Among 8 crystals of space group P4/mmm, the one sought has a Debye temperature of 295 K, allowing 20 K. Its Debye temperature is obtained candidate by candidate with PET-OMAD-S in UPET. For every candidate the mean atomic mass is already available:

| candidate | mean atomic mass (u) |
|---|---|
| YMg2SbC | 54.26 |
| AlGaRu2 | 74.71 |
| Sc2AlGaN4 | 30.33 |
| Cs2HF | 71.46 |
| K2HCl | 28.66 |
| Mg2AgAu | 88.36 |
| Re3MoO12 | 52.91 |
| CsPbBr2Cl | 107.07 |

Within crystals of space group P4/mmm, earlier results link a higher mean atomic mass to a lower Debye temperature in most cases, which guides the choice of candidates.

The first candidate is Sc2AlGaN4, with a Debye temperature of 859 K. Too high a value calls for a higher mean atomic mass. The candidate CsPbBr2Cl, with 107.07 u, is calculated next and gives 128 K. On a straight line through the previous two results, the target falls at a mean atomic mass of about 89.54 u. Next is Mg2AgAu (88.36 u), giving 244 K. Joining the two latest results by a straight line points to a mean atomic mass of roughly 80.13 u. AlGaRu2, with 74.71 u, is nearest among those left and yields 448 K. No match was found. Judging by the results gathered and the rule used to steer the search, the expected mean atomic mass lies between 74.71 u and 88.36 u, but none of the candidates not yet tried falls within it. Of the crystals computed, Mg2AgAu came closest, at 244 K.